The search seeks, among 12 crystals that contain tungsten, one with a formation energy of -0.656 eV/atom to within 0.030 eV/atom, calculating each candidate in turn with PBE+D3(BJ) in the unnamed code.

For each candidate, the mean nearest-neighbour distance from earlier calculations is as follows.

```
candidate   structure  mean nearest-neighbour distance (Å)
W2Mo2TeSe7       P3m1                                2.547
WMoTe2Se2       P-6m2                                2.629
W4MoSn3S16      P-6m2                                2.451
PtWTe2S2        P-6m2                                2.582
V2W2Te3S5          Cm                                2.439
WSeS           P6_3mc                                2.451
TiReWMoS8        Pmm2                                2.393
WMoTe4             Cm                                2.718
WTeS              R3m                                2.523
NbWSeS3            Cm                                2.439
ReW3Se3S5        P3m1                                2.446
Cu2WP2Cl2        Fmm2                                2.273
```

The choice is guided by earlier results for crystals that contain tungsten, in which the formation energy is mostly higher where the mean nearest-neighbour distance is larger.

Starting with WMoTe4, the result is -0.161 eV/atom.

The value is too high. WTeS is calculated next, because its mean nearest-neighbour distance of 2.523 Å is smaller. The result is -0.467 eV/atom.

The last two results, joined by a straight line, point to a mean nearest-neighbour distance near 2.403 Å. Among those left, TiReWMoS8 at 2.393 Å is closest, and it gives -0.913 eV/atom.

Too low, so the search turns to a larger mean nearest-neighbour distance, choosing W4MoSn3S16 (2.451 Å), which gives -0.555 eV/atom.

To lower the result, NbWSeS3, with a smaller mean nearest-neighbour distance of 2.439 Å, is calculated next: -0.969 eV/atom.

To raise the result, ReW3Se3S5, with a larger mean nearest-neighbour distance of 2.446 Å, is calculated next: -0.658 eV/atom.

At -0.658 eV/atom, ReW3Se3S5 meets the target of -0.656 eV/atom in six runs.